The question addressed here is at which pressure the lattice parameter a of HfRhGe (P-62m) reaches 6.501 Å, within 0.004 Å, and it is answered by PBEsol calculations in VASP 6.6.1. Calculations are available only at 0, 2, 4, 6 and 8 GPa, so the answer can be given only in terms of these settings.

Starting at 6 GPa, the first run returns 6.473 Å. The value obtained so far is too low, and since pressure usually shortens the lattice parameters, the next run was placed at 2 GPa, which gave 6.514 Å. From a straight line through the last two results, the target should be reached at about 3.3 GPa, and the run at the nearest available setting, 4 GPa, yields 6.493 Å. The search ends without a setting that meets the tolerance. The target of 6.501 Å lies between the results at the neighbouring settings 2 GPa and 4 GPa, yet neither comes close enough, the nearer being 4 GPa with 6.493 Å. A straight line between the two results would reach the target at about 3.2 GPa.